# A target minimum optical phonon frequency among crystals of space group Amm2 that contain nitrogen

The task: find one of 9 crystals of space group Amm2 that contain nitrogen whose minimum optical phonon frequency is 44 cm⁻¹, within 9 cm⁻¹. We calculate candidates one by one with PBEsol in VASP 6.6.1. We already know the mean atomic mass for each candidate:

| candidate | mean atomic mass (u) |
|---|---|
| AlB3N4 | 14.4 |
| HfTi3N2 | 58.4 |
| ZrTi3N2 | 43.8 |
| Al4P3N | 26.9 |
| B4PN3 | 14.5 |
| ZrHf3CN | 108.8 |
| B4AsP2N | 24.3 |
| ZrPN3 | 32.8 |
| Hf3TiN2 | 101.9 |

For crystals of space group Amm2 that contain nitrogen, earlier results link the two properties: when the mean atomic mass is higher, the minimum optical phonon frequency is mostly lower. We choose candidates with this in mind. We start with ZrTi3N2. The result is 72 cm⁻¹. This is too high. So we pick a crystal with a higher mean atomic mass: Hf3TiN2, with 101.9 u. It gives 38 cm⁻¹. That matches the target of 44 cm⁻¹, and we stop here after two runs.